### SiC (wurtzite): setting the density by changing the biaxial strain in the (0001) plane

The target is a density of 3.15 g/cm³ for SiC (wurtzite), with a tolerance of 0.01 g/cm³. The biaxial strain in the (0001) plane is varied, and each setting is calculated with PET-OMAD-S in UPET. Only the values 0, +1, +2 and +3 % can be sampled in the calculations.

The search begins at 0 %, which gives 3.21 g/cm³. The value so far is too high. We know that stretching a crystal usually lowers its density. The next run therefore used +2 %. It gave 3.10 g/cm³. The last two runs, joined by a straight line, point to about +1.1 %. At +1 %, the nearest available setting, the result is 3.15 g/cm³. This meets the target of 3.15 g/cm³ within the tolerance. The search ends.